Which pressure gives H4C5 (P2_1/c) a lattice parameter c of 7.860 Å? We accept results within 0.020 Å. The calculations use VASP with HSE06+D3. We can only run the calculation at 0, 0.5, 1 and 1.5 GPa. No other settings are available.

At 0 GPa, the first run gives 8.144 Å. From physics we know that pressure usually shortens the lattice parameters. The current value is too high, so we move to 0.5 GPa. The result is 7.982 Å. A straight line through the last two runs reaches the target at about 0.88 GPa. The nearest available setting is 1 GPa. It gives 7.869 Å. This is close enough to 7.860 Å. The search ends after three runs.